The aim is to find the pressure at which K3LiO2 (Pn-3m) has a change in volume per atom of -12.539 %, within 1.000 %. Method: PET-OMat-S in UPET. The available settings are 4, 8, 12 and 16 GPa, and no others can be run.

Starting at 8 GPa gives -15.846 %. The result is too low, and a single run cannot tell which way to move. At 4 GPa it is -9.755 %. The search ends without a match. The target of -12.539 % falls between the results for 4 GPa and 8 GPa, which are adjacent settings, and both miss the tolerance. 4 GPa comes closest at -9.755 %. Linear interpolation puts the target near 5.8 GPa.